# RbLiTa2O6 (Pmm2): setting minimum direct gap by strain along [100] under uniaxial stress

This search looks for the strain along [100] under uniaxial stress at which the minimum direct gap of RbLiTa2O6 (Pmm2) comes to 4.12 eV, to within 0.01 eV. HSE06@PBE calculations, run in GPAW. Before this step, each structure was relaxed with PBEsol. We can compute at -1, 0, +1 and +2 %, and at no setting in between.

First run at 0 % gives 4.16 eV.

Too high, and the direction is not yet known. Second run at +2 %: 4.09 eV.

Straight-line estimate: +1.1 %. Next run at +1 %, the nearest available, returns 4.12 eV.

This is within tolerance of the target, so the search ends.